Finding a wanted ionisation energy among single layers

Question: which of 9 single layers has an ionisation energy of 6.711 eV, within 0.030 eV? The ionisation energy is calculated with r2SCAN in the unnamed plane-wave code, one candidate at a time.

Earlier calculations already provide the band gaps of the candidates, shown here:

```
candidate  band gap (eV)
AsTeCl              2.19
In4Te2SeS           1.75
Pb2BrN              1.27
PbI2                2.94
NiBr2               1.85
MgCdCl4             4.96
ZnI2                3.31
PbSeO3              4.32
BAs                 0.98
```

Since a larger band gap has mostly meant a higher ionisation energy for single layers in earlier results, the next candidate is picked by its band gap.

In4Te2SeS comes first. Its ionisation energy is 5.914 eV. To go up, the next choice is PbI2, whose band gap of 2.94 eV is larger. It gives 6.697 eV. The result meets the target of 6.711 eV, which ends the search with this crystal.